Search for the share of Nb replaced by Mo that gives NbB2 (P6/mmm) the wanted density

At which share of Nb replaced by Mo does the density of NbB2 (P6/mmm) reach 6.848 g/cm³, within 0.030 g/cm³? This was determined with PBE calculations in GPAW 26.7.0. Only the settings 0, 33.3, 66.7 and 100 % were accessible in the calculations.

The first run, at 33.3 %, gives 7.021 g/cm³. To see which way to move from a value that is too high, the setting is changed to 0 %, where the result is 6.852 g/cm³. Since this is within the tolerance, no further runs are needed, and the search is complete after two runs.